Screening crystals of space group Imm2 for a target effective electron mass

Task: find which of 16 crystals of space group Imm2 has an effective electron mass of 0.310 mₑ, within 0.020 mₑ. The effective electron mass is calculated for one candidate at a time, with r2SCAN in the unnamed plane-wave code.

From earlier calculations, the band gap of every candidate is known. It is listed below.

| candidate | band gap (eV) |
|---|---|
| YSc3InN5 | 0.98 |
| BaHf2PbO6 | 4.17 |
| SrHfGa2O6 | 3.84 |
| Hf3Ti3N8 | 1.08 |
| Ga5AsP3N | 0.87 |
| Mg3SeS2 | 3.58 |
| SrHfAl2O6 | 4.61 |
| Cd5Se4S | 1.09 |
| In2Se2S | 1.20 |
| Ga2Se2S | 1.80 |
| Na2LiLu3Rh3Sb3 | 0.43 |
| Al2Se2S | 2.75 |
| Ga5SbAs4 | 0.52 |
| ScGa2N3 | 2.85 |
| Ba3In2S3O3 | 1.03 |
| Mg5Hg2Te6Se | 1.63 |

Earlier results on crystals of space group Imm2 are used here. In that group, the effective electron mass is mostly larger where the band gap is larger. Ga5AsP3N is calculated first and gives 0.118 mₑ. The value falls short. A crystal with a larger band gap should help. Ga2Se2S, at 1.80 eV, gives 0.197 mₑ. Linear estimate from the last two results: band gap near 3.13 eV. Closest remaining candidate: ScGa2N3, at 2.85 eV. Result: 0.308 mₑ. The target was 0.310 mₑ. This crystal meets it, so the search stops.